Which of these 10 point defects in crystals that contain boron reaches a substitution energy of 3.44 eV, within 0.10 eV? We find out by running r2SCAN in the unnamed code on one candidate after another. Here is the change in volume per atom for each candidate, taken from earlier calculations.

| candidate | crystal structure | defect | change in volume (%) |
|---|---|---|---|
| YB4 | P4/mbm | La-doped, cell of 40 atoms | 1.4 |
| CuBSe2 | I-42d | S-doped, cell of 32 atoms | −1.1 |
| Sc3InB | Pm-3m | Ga-doped, cell of 35 atoms | 3.2 |
| AgBC4N4 | P-43m | Zn-doped, cell of 40 atoms | 4.8 |
| AlCu2BS4 | I-4 | Sn-doped, cell of 32 atoms | 3.0 |
| CrB | Cmcm | Cu-doped, cell of 24 atoms | 0.5 |
| ThWB4 | Cmmm | Ba-doped, cell of 24 atoms | 2.1 |
| SiB3 | Imma | Se-doped, cell of 64 atoms | 0.9 |
| HfB2 | P6/mmm | W-doped, cell of 24 atoms | −1.8 |
| WB4 | Immm | Ta-doped, +1.5% biaxial strain in the (001) plane, cell of 30 atoms | 0.4 |

We can use a trend from earlier results. For point defects in crystals that contain boron, the substitution energy is mostly higher where the change in volume per atom is larger.

1. Starting with Ba-doped ThWB4, we get 3.25 eV.
2. Below the target, so we choose Sn-doped AlCu2BS4, whose change in volume per atom of 3.0 % is larger, and obtain 3.45 eV.

That is within the tolerance, so the search is over.